### Searching crystals of space group Cmm2 for a given shear modulus

One candidate at a time, PET-MAD-S 1.6 calculations in UPET 0.3.1 give the shear modulus of 12 crystals of space group Cmm2 until one reaches 51.1 GPa, within 5.0 GPa.

Known from earlier calculations, the mean nearest-neighbour distance values of the candidates are as follows.

```
candidate,mean nearest-neighbour distance (Å)
AlGa3P2N2,2.07
TaCu3As2I2,2.46
Li2Zn5Pt5,2.55
ZrSiGe2O8,1.85
Ga3In5N8,2.05
ZnCd3Te2S2,2.53
HfSiGe2O8,1.85
Ta2Si2Ge3C,2.24
Sc3In5N8,2.13
GaIn3Sb2P2,2.55
Si21GeSn2,2.37
Zr2GeSn2C3,2.26
```

For crystals of space group Cmm2, a larger mean nearest-neighbour distance has mostly come with a lower shear modulus in earlier results, and the choice uses this.

To begin, Ta2Si2Ge3C was calculated. It gives 14.8 GPa.

Too low. A crystal with a smaller mean nearest-neighbour distance comes next: Ga3In5N8, at 2.05 Å. It gives 70.5 GPa.

Linear estimate from the last two results: a mean nearest-neighbour distance near 2.12 Å. Of the remaining candidates, Sc3In5N8, at 2.13 Å, comes nearest. Result: 51.2 GPa.

Done in three runs: this crystal is the one that was looked for.